Using WC in GPAW, we searched for the biaxial strain in the (0001) plane that brings the minimum direct gap of MgCd2S3 (P3m1) to 1.265 eV, with a tolerance of 0.010 eV. The structures used here were relaxed beforehand with PBEsol. Only the settings 0, +1.2, +2.4 and +3.6 % were available for runs, and no values between them have been computed.

Our starting point was +1.2 %, where the calculation gave 1.456 eV. That was higher than wanted, but one run could not show which way to go, so we probed at +3.6 % as well and found 1.264 eV. The result matches the target of 1.265 eV within the tolerance, and with two runs made the search was finished. An interpolation between the runs puts the setting for exactly 1.265 eV at roughly +3.59 %.